At which biaxial strain in the (010) plane does the volume per atom of PtIrSi2 (P2_1/m) reach 14.81 Å³, within 0.03 Å³? Calculations with MACE-MPA-0 in MACE are used to find out. Runs can be performed at -1, 0, +1 and +2 % and at no other settings.

Run one is made at -1 % and gives 14.74 Å³. The value so far is too low. Since stretching a crystal usually gives it more volume, the next setting is +1 %. It gives 15.00 Å³.

By a linear estimate from the two most recent runs, the target lies at about -0.5 %. At 0 %, the nearest available setting, the result is 14.87 Å³. The search ends without a match. Settings -1 % and 0 % are neighbours, and their results bracket the target of 14.81 Å³. Neither is within the tolerance. The nearest result is 14.87 Å³, from 0 %. Linear interpolation places the target at about -0.5 %.

The table gives every run in order of execution.

```
strain (%)	volume per atom (Å³)
-1	14.74
1	15.00
0	14.87
```